Which biaxial strain in the (001) plane gives ZrHfO4 (P-4m2) a mean nearest-neighbour distance of 2.081 Å, within 0.001 Å? We find out by calculation with PBEsol in VASP. Only the settings 0, +0.5, +1 and +1.5 % are open to us.

The search starts at 0 %, which gives 2.067 Å. At this point the value is too low. A known fact helps here: stretching a crystal usually moves its atoms apart. It points the search toward +1 %. The value for +1 % is 2.076 Å. Draw a straight line through the last two results. It meets the target near +1.56 %. We run the nearest setting, +1.5 %, and get 2.081 Å. This meets the target within the tolerance. The search took three runs.